We want to find the pressure at which AgW (Cmmm) has a mean nearest-neighbour distance of 2.652 Å, give or take 0.001 Å. To get there, we run PBEsol in GPAW. Keep in mind that the choices are 0, 2.5, 5 and 7.5 GPa. We can't do a run at any other setting.

The first run, at 7.5 GPa, gives 2.634 Å. We know that pressure usually brings the atoms closer together. With the current value too low, the sensible next step is 2.5 GPa, and that gives 2.653 Å. That lands inside the tolerance around the target of 2.652 Å, so we stop. Between the runs, exactly 2.652 Å would fall at approximately 2.76 GPa, by interpolation.